Picking one of the crystals that contain gallium by its band gap

The goal is a band gap of 3.999 eV, within 0.200 eV, among 9 crystals that contain gallium. The candidates are calculated one by one with r2SCAN in GPAW. The geometries were taken from an earlier relaxation with PBEsol. Below, each candidate is shown with its mean atomic mass, known beforehand.

```
candidate    structure  mean atomic mass (u)
KGaSiO4           P6_3                  28.7
GaAlN2             R3m                  31.2
Ga2PbO4           Ama2                  58.7
GaAu5              R32                 175.8
TaMnGa2           Cmmm                  93.8
Al7Ga2As6P3         Cm                  48.4
Ti2AlGa           Pmmm                  48.1
GaAl3N4          P-43m                  25.8
Ga3Sb2As         P-4m2                  87.9
```

For crystals that contain gallium, earlier results suggest that the mean atomic mass and the band gap mostly move in opposite directions, so those with a higher mean atomic mass tend to have a smaller band gap. This guides the choice.

A first calculation for GaAlN2 gives a band gap of 3.357 eV. Below target. A candidate with a lower mean atomic mass is taken: GaAl3N4, mean atomic mass = 25.8 u, giving 4.042 eV. This crystal therefore fulfils the search, which ends after two runs.